### Screening crystals that contain magnesium for a target shear modulus

Which of 11 crystals that contain magnesium has a shear modulus of 45.28 GPa within 1.00 GPa? Candidates calculated in turn with SevenNet-l3i5+D3(BJ) using SevenNet.

From earlier calculations, formation energy is already available for each candidate:

```
candidate            formation energy (eV/atom)
MgZnF4 (I4_1md)                          −2.981
Mg2CdHg2S5 (I-4m2)                       −0.810
Mg4ZnCdTe6 (Cm)                          −0.657
MgHgSe2 (P6_3mc)                         −0.666
Mg3Bi2S2Cl8 (C2/m)                       −1.285
Mg3Cd3Se5S (P3m1)                        −0.906
Mg3ZnF8 (Pmmm)                           −3.296
MgCd3Te2Se2 (P3m1)                       −0.560
Mg4Cd3Se3S4 (R3m)                        −1.042
Li2MgSb2O7 (I4/mmm)                      −1.740
MgHgTeSe (R3m)                           −0.520
```

For crystals that contain magnesium, earlier results give a trend: where the formation energy is higher, the shear modulus is mostly lower. The choice of candidates follows this. Start with MgCd3Te2Se2: 11.07 GPa. To bring the result up, MgZnF4 is calculated next, with a lower formation energy of −2.981 eV/atom. It gives 40.93 GPa. This is too low, so the next candidate has a lower formation energy: Mg3ZnF8, with −3.296 eV/atom. It gives 45.74 GPa. This is the crystal sought. Search closed.